# Finding a crystal with a given ionisation energy among films that contain aluminium

Here the question is which of 13 films that contain aluminium reaches an ionisation energy of 5.34 eV, give or take 0.04 eV. The ionisation energy is computed for one candidate at a time, with r2SCAN in the unnamed plane-wave code.

The band gap of each candidate is known from earlier calculations and is listed in the table below.

| candidate | crystal structure | film | band gap (eV) |
|---|---|---|---|
| AlBN2(010) | Pmc2_1 | 5.0 Å | 2.665 |
| Al2GaInSbAs3(010) | Cm | 8.3 Å | 1.349 |
| Al4GaSb5(100) | Imm2 | 4.3 Å | 1.657 |
| Al3GaP2N2(11-20) | P3m1 | 3.5 Å | 3.049 |
| AlP(11-20) | wurtzite | 17.4 Å | 2.202 |
| Sc3AlN4(11-20) | R-3m | 6.2 Å | 1.527 |
| SrAlGaS4(101) | P4/nbm | 9.2 Å | 3.009 |
| AlIn2BN4(100) | I-4 | 11.4 Å | 0.431 |
| Al2GaAs2P(11-20) | P3m1 | 5.9 Å | 0.699 |
| AlGa3P2N2(010) | Cm | 5.3 Å | 1.230 |
| AlWO4(110) | C2/m | 9.7 Å | 1.322 |
| Al4PN3(11-20) | P3m1 | 4.9 Å | 1.859 |
| Al2Ga3SbP4(11-20) | R3m | 5.9 Å | 0.437 |

The choice is guided by earlier results for films that contain aluminium, in which a larger band gap mostly goes with a higher ionisation energy. First, Al2GaInSbAs3(010) is calculated, with a result of 5.29 eV. This is too low, so we move to a crystal with a larger band gap: Sc3AlN4(11-20), with 1.527 eV. It gives 3.82 eV. With Sc3AlN4(11-20), the result moved the wrong way. The rule of thumb is only a rough guide, and the band gap is not all that matters. We carry on. Because the last result is too low, the next choice is Al3GaP2N2(11-20), a crystal with a larger band gap (3.049 eV). It gives 6.04 eV. We next take AlBN2(010), whose band gap of 2.665 eV is closest to the linear estimate of 2.569 eV from the last two results. It gives 6.31 eV. AlBN2(010) does not follow the rule of thumb, since its result lies further from the target. So the band gap is not all that counts, and the search continues. Because the last result is too high, the next choice is Al4GaSb5(100), a crystal with a smaller band gap (1.657 eV). It gives 5.32 eV. This crystal meets the target within the tolerance, and no further candidates need to be checked.